Which of 12 films that contain aluminium has an electron affinity of 2.1 eV, within 0.1 eV? We calculate the electron affinity for one candidate at a time, with PBE in SIESTA. The structures used here come from an earlier relaxation with PBEsol. For each candidate, earlier calculations provide the band gap. The following table collects them.

<table>
<tr><th>candidate</th><th>crystal structure</th><th>film</th><th>band gap (eV)</th></tr>
<tr><td>AlGa2SbAs2(010)</td><td>Imm2</td><td>8.3 Å</td><td>0.8</td></tr>
<tr><td>La2ScAlO6(11-20)</td><td>R-3</td><td>8.3 Å</td><td>3.6</td></tr>
<tr><td>Al3InO6(0001)</td><td>–</td><td>9 Å, In at the surface</td><td>2.2</td></tr>
<tr><td>AlAuO2(11-20)</td><td>R-3m</td><td>4.3 Å</td><td>0.9</td></tr>
<tr><td>Al2Ga3As2P3(100)</td><td>Imm2</td><td>5.9 Å</td><td>0.3</td></tr>
<tr><td>LaAlH6(11-20)</td><td>R-3m</td><td>6.4 Å</td><td>2.5</td></tr>
<tr><td>AlInAs2(11-20)</td><td>R3m</td><td>4.2 Å</td><td>1.8</td></tr>
<tr><td>AlGa3AsP3(11-20)</td><td>R3m</td><td>3.9 Å</td><td>1.9</td></tr>
<tr><td>Al3In2As4P(010)</td><td>Imm2</td><td>4.1 Å</td><td>1.7</td></tr>
<tr><td>AlGa4N5(100)</td><td>I-4</td><td>3.5 Å</td><td>1.1</td></tr>
<tr><td>Al3In2As5(11-20)</td><td>R3m</td><td>6.2 Å</td><td>0.4</td></tr>
<tr><td>GaAlAs2(010)</td><td>Pmc2_1</td><td>13.8 Å</td><td>1.4</td></tr>
</table>

The band gap helps us here. In earlier results for films that contain aluminium, crystals with a larger band gap mostly had a smaller electron affinity. First we calculate Al3In2As5(11-20). Its electron affinity is 4.7 eV. Too high. We need a larger band gap, so we take La2ScAlO6(11-20) (3.6 eV). It gives 2.1 eV. So this is the crystal we were looking for.